Here the search runs over 12 crystals that contain arsenic: the aim is a volume per atom of 11.2 Å³, within 0.1 Å³, and each candidate is calculated on its own with GFN1-xTB in tblite 0.8.0.

What we do know beforehand is the mean atomic mass of every candidate, as follows.

| candidate | structure | mean atomic mass (u) |
|---|---|---|
| Al5GaAs6 | Pm | 54.51 |
| AlGa2In2As2P3 | Cm | 63.88 |
| In3As2P | Imm2 | 87.55 |
| AlGaAsP | Cm | 50.65 |
| Al3Ga3SbAs3P2 | Cm | 58.22 |
| Al3GaIn4As2P6 | Pm | 59.10 |
| Al4GaAs5 | Cm | 55.23 |
| Al3In2As3P2 | Imm2 | 59.73 |
| B4As3N | Pmm2 | 35.25 |
| Al4GaInAs6 | C222 | 61.83 |
| AlGa3BAs5 | R3m | 62.16 |
| Ga2In3As4P | R3m | 81.46 |

Earlier results for crystals that contain arsenic show that those with a higher mean atomic mass mostly have a larger volume per atom as well, which helps to guide the choice.

For Al3GaIn4As2P6, the first crystal calculated, the volume per atom is 24.0 Å³. That is too high, so the next candidate should have a lower mean atomic mass: B4As3N, with 35.25 u. It gives 11.2 Å³. This crystal is the one the search set out to find.